Suppose we want a crystal with a lattice parameter a of 5.7532 Å, give or take 0.0600 Å, among 13 crystals of space group I4_1/a. We calculate the lattice parameter a of the candidates one by one with SevenNet-l3i5, using SevenNet.

For each candidate we already know the mean atomic mass, as the following table shows.

| candidate | mean atomic mass (u) |
|---|---|
| CaSeO4 | 30.51 |
| ZrGeO4 | 37.98 |
| ZrSiO4 | 30.55 |
| HfGeSe4 | 94.50 |
| AuReO4 | 74.53 |
| HfGeS4 | 63.23 |
| BiAsSe4 | 99.96 |
| GeSnO4 | 42.56 |
| GdNbO4 | 52.36 |
| HfGeO4 | 52.52 |
| KBrO4 | 30.50 |
| ZrHfO4 | 55.62 |
| BiAsS4 | 68.69 |

Our choice was guided by earlier results for crystals of space group I4_1/a, which show that those with a higher mean atomic mass mostly also have a larger lattice parameter a. Our first choice is HfGeO4, with a calculated lattice parameter a of 4.8939 Å. The result is below the target. Following the rule of thumb, we turn to a higher mean atomic mass and try HfGeSe4 (94.50 u), which gives 6.3937 Å. A straight line through the last two results puts the target at a mean atomic mass of about 76.57 u. Of the candidates left, AuReO4 comes nearest, with 74.53 u, and it gives 5.7582 Å. With this result the crystal meets the requirement, and the search stops.